## A screen of crystals that contain tin by transverse speed of sound

We looked for a crystal among 13 crystals that contain tin whose transverse speed of sound is 3.59 km/s, with a tolerance of 0.10 km/s. Each candidate was calculated in turn with PET-OMat-S in UPET.

For each candidate, the mean nearest-neighbour distance is known from previous calculations:

| candidate | mean nearest-neighbour distance (Å) |
|---|---|
| CdSnPbCl6 (P312) | 2.7420 |
| GeSn2C (P-4m2) | 2.3817 |
| ZrCuSn2 (P4/nmm) | 2.8210 |
| Ge2SnN4 (R3m) | 2.0019 |
| Hf2SiSnO8 (Imm2) | 1.9245 |
| TiCoSn (P6_3/mmc) | 2.6288 |
| Ni3CuSn2Bi (Cm) | 2.5731 |
| CaLaSn5Pb (Pmmm) | 3.3644 |
| MnCoSn2O6 (R3) | 2.0776 |
| HgSnN2 (P3m1) | 2.1334 |
| Si6GeSnC4 (Cm) | 2.0122 |
| La2Zn6Ge2Sn (Amm2) | 2.7003 |
| Al3Sn (Cmmm) | 3.0172 |

Among crystals that contain tin, earlier results show that a lower transverse speed of sound is mostly found where the mean nearest-neighbour distance is larger. This guided our choice.

We started with HgSnN2, which gives 2.00 km/s. This is too low, so next we tried a crystal with a smaller mean nearest-neighbour distance: Hf2SiSnO8, whose mean nearest-neighbour distance is 1.9245 Å. It gives 3.58 km/s. That is close enough, so this is the one.